For LaSn3 (Cu3Au type), we search for the thickness of a film with (111) faces that yields a mean nearest-neighbour distance of 3.18 Å, allowing a deviation of 0.01 Å. Each trial is a calculation with SevenNet-l3i5 in SevenNet 0.13.0. A run is possible at each of 5.5, 8.2, 10.9 and 13.7 Å, and these are the only settings we can use.

A first calculation at 10.9 Å returns 3.20 Å. Because the value exceeds the target and one point alone does not reveal the trend, we add a run at 8.2 Å, which yields 3.18 Å. Since this is within the tolerance, no further runs are needed, and the search ends after two runs.